The aim is to identify which of 12 crystals of space group I-42m has a minimum direct gap of 3.00 eV, to within 0.10 eV. The minimum direct gap is calculated with PBE in Quantum ESPRESSO 7.5, one candidate at a time.

Values of the volume per atom, obtained in earlier calculations, are available for all candidates and are given below.

```
candidate   volume per atom (Å³)
ScTi2AgO6                  11.03
TiTl2CdTe4                 33.55
Tl2CdSnTe4                 34.47
TlAg2AsO4                  16.69
Al4As3P                    22.80
NaLaSn2O6                  13.32
Ga4As3P                    22.97
RbZr2InO6                  13.69
Zr3GeO8                    11.20
LaAl2BiO6                  11.12
Rb3NbO8                    17.75
CrBi2O6                    15.31
```

As earlier results for crystals of space group I-42m show, those with a larger volume per atom mostly have a smaller minimum direct gap, and this relationship informs the order in which candidates are examined.

For TiTl2CdTe4, the first crystal considered, the minimum direct gap comes out as 1.07 eV. This value is too low, so a crystal with a smaller volume per atom is considered next: Rb3NbO8, whose volume per atom is 17.75 Å³. It gives 2.98 eV. The result matches the target of 3.00 eV within the tolerance, so this crystal is identified as the one sought.